We want to find the pressure at which the density of Nb5CN4 (R-3m) reaches 8.394 g/cm³, within 0.010 g/cm³. We answer this with calculations using PET-OMAD-S in UPET. The runs are limited to 0, 3, 6 and 9 GPa.

The first run is at 0 GPa. It gives 8.317 g/cm³. The value so far is too low. We know that pressure raises the density. So the next run used 6 GPa. It gave 8.475 g/cm³.

A straight line through the last two runs reaches the target at about 2.9 GPa. The nearest setting we can use is 3 GPa. It gives 8.397 g/cm³. That is close enough to the target of 8.394 g/cm³. The search stops here.

Table of all runs, in the order they were carried out:

| pressure (GPa) | density (g/cm³) |
|---|---|
| 0 | 8.317 |
| 6 | 8.475 |
| 3 | 8.397 |